Question: at which pressure does the volume per atom of Sc5C3N (P6_3mc) reach 14.498 Å³, within 0.030 Å³? Calculations with MACE-MPA-0 in MACE answer it. The calculations can be done at 0, 1.5, 3 and 6 GPa and at no other setting.

A first calculation at 0 GPa yields 15.156 Å³. Because pressure lowers the volume per atom and the current value is too high, the next setting to try is 1.5 GPa. This yields 14.970 Å³. A straight line through the last two runs reaches the target at about 5.3 GPa. The nearest available setting is 6 GPa. It gives 14.489 Å³. This lies within the tolerance. The search ends.